### Which biaxial strain in the (001) plane gives ScAl2InO6 (P2_1/c) the maximum zone-centre phonon frequency without LO shift we want?

At which biaxial strain in the (001) plane does the maximum zone-centre phonon frequency without LO shift of ScAl2InO6 (P2_1/c) reach 810.59 cm⁻¹, to within 0.50 cm⁻¹? Calculations with PET-MAD-S 1.6 in UPET can answer that. Here the choice is restricted: a run can be set up at -1, -0.5, 0, +0.5 and +1 %, but nowhere else.

The search opens at 0 %, with a result of 807.48 cm⁻¹.

With the value too low and no direction yet known, the next calculation goes to -0.5 %. It returns 810.38 cm⁻¹. This lands close enough to the target of 810.59 cm⁻¹, and the search stops there.